**Identifying one of the crystals of three elements with a specified minimum direct gap**

Target for this search: a minimum direct gap of 1.68 eV, within 0.10 eV, among 9 crystals of three elements. The candidates are calculated one by one with AM05 in SIESTA. The structures used here are those obtained from a relaxation with HSE06. The mean atomic mass of each candidate, known beforehand, is given in the table below.

| candidate | structure | mean atomic mass (u) |
|---|---|---|
| HfTi3O8 | Immm | 37.5 |
| Mg2PN3 | Cmc2_1 | 20.3 |
| GaBN2 | P3m1 | 27.1 |
| Sr3SiO | Pnma | 61.4 |
| Au2MoO4 | spinel | 79.1 |
| GaCuO2 | R-3m | 41.3 |
| CuScO2 | R-3m | 35.1 |
| Al2TeSe2 | P1 | 67.9 |
| Li2CO3 | P6_3/mcm | 12.3 |

Among crystals of three elements, a higher mean atomic mass has in earlier results mostly gone with a smaller minimum direct gap, and the selection is made accordingly.

For Sr3SiO, the first candidate, the calculation gave 0.26 eV. As the value is too low, the search moved to a lower mean atomic mass, choosing GaCuO2 (41.3 u). The calculation gave 1.62 eV. This identifies the crystal in question, and no further candidates were examined.